Which of 11 crystals that contain hafnium has a mean nearest-neighbour distance of 2.06 Å, within 0.03 Å? We calculate the mean nearest-neighbour distance with PBE in VASP, one candidate after another.

We start from the known mean atomic mass of the candidates, listed below.

| candidate | structure | mean atomic mass (u) |
|---|---|---|
| HfGeO4 | P6_3mc | 52.5 |
| ZrHfN2 | Pmma | 74.4 |
| HfV3S4O4 | Cmmm | 43.6 |
| Hf2TiTaN4 | P2/m | 80.2 |
| Hf3TiC2N2 | P4mm | 79.4 |
| Hf5SiN8 | R-3m | 73.8 |
| Zr4Hf3Pb | Pmm2 | 138.4 |
| BaHfS3 | P4mm | 82.4 |
| Hf2Ni2Si3Ge | Pm | 78.9 |
| Hf3O8 | Cmmm | 60.3 |
| HfBrCl | P4/nmm | 97.9 |

For crystals that contain hafnium, earlier results link a higher mean atomic mass to a mostly larger mean nearest-neighbour distance, and the search relies on this link.

The search starts at Hf2TiTaN4, whose mean nearest-neighbour distance is 2.21 Å.

This is too high, so we turn to a crystal with a lower mean atomic mass: Hf5SiN8, with 73.8 u, which gives 2.05 Å.

This crystal is the one the search looks for, so it ends here.